This brief looks among 9 crystals of three elements for one with a formation energy of -1.839 eV/atom, with a tolerance of 0.050 eV/atom. Runs use SevenNet-l3i5 in SevenNet, one candidate at a time. Below, I list the known mean atomic mass of every candidate.

```
candidate          mean atomic mass (u)
Ni2RuGe (Heusler)                 72.77
TiSe2O6 (P2_1/c)                  33.53
Al3CoCu2 (Fmm2)                   44.50
LaInAu2 (Heusler)                161.92
Mg5ZnS6 (R3)                      31.61
SiGe3O8 (P2/m)                    31.16
GaInP2 (P-4m2)                    61.62
Ni4Pt2Si3 (Amm2)                  78.80
Mn3GaN (Pm-3m)                    49.71
```

Earlier results for crystals of three elements show that those with a higher mean atomic mass mostly have a higher formation energy. I use this to guide the choice.

The search begins with LaInAu2, with a formation energy of -0.726 eV/atom.

Too high. I pick Ni4Pt2Si3, with a lower mean atomic mass of 78.80 u, and get -0.604 eV/atom.

Contrary to the rule of thumb, the result for Ni4Pt2Si3 drifted away from the target. The mean atomic mass is not the only factor. As the value exceeded the target, SiGe3O8, whose mean atomic mass is lower at 31.16 u, was calculated next and gave -1.843 eV/atom.

It matches the target of -1.839 eV/atom, and I stop after three runs.